The search covers 10 crystals that contain germanium, looking for a band gap of 1.28 eV within 0.10 eV, and each candidate is calculated individually with HSE06@PBE in GPAW. Before these calculations, all structures had been relaxed with rev-vdW-DF2.

The mean atomic mass, known beforehand for all candidates, is given in the table below.

```
candidate    structure  mean atomic mass (u)
GePSe3            C2/m                    68
GeSnTe2         P2_1/m                   112
Ge4S3O              Pm                    50
Ge4Se3S           P2_1                    70
CdGe2Br6         P-3m1                    82
GeIBr             P3m1                    93
ZnGe2SnO4           Cm                    49
Y2Ge2O5          P-3m1                    45
Ge3PbTe2SeS         Pm                    99
MgSi2GeO6           R3                    25
```

Among crystals that contain germanium, earlier results indicate that a higher mean atomic mass usually goes with a smaller band gap. That trend is used to guide the search.

The first candidate is ZnGe2SnO4, and its band gap comes out at 1.88 eV. Being too high, this calls for a candidate with a mean atomic mass that is higher. GePSe3, at 68 u, gives 1.24 eV. This is the crystal we were looking for, so the search stops here.